### SrAg2Si2 (I4/mmm): density against biaxial strain in the (001) plane

This section determines, by PBEsol calculations in VASP 6.6.1, the biaxial strain in the (001) plane that brings the density of SrAg2Si2 (I4/mmm) to 6.181 g/cm³ within 0.010 g/cm³. Only the settings -2, -1, 0, +1 and +2 % can be computed.

The search begins at +1 %, where the value obtained is 6.043 g/cm³.
The setting 0 % is chosen next, since the value so far is too low and stretching a crystal usually lowers its density. The calculation at 0 % gives 6.108 g/cm³.
A straight line through the last two runs reaches the target at about -1.1 %. The nearest available setting is -1 %, which gives 6.178 g/cm³.
The deviation from 6.181 g/cm³ is within the tolerance. The search is complete after three runs.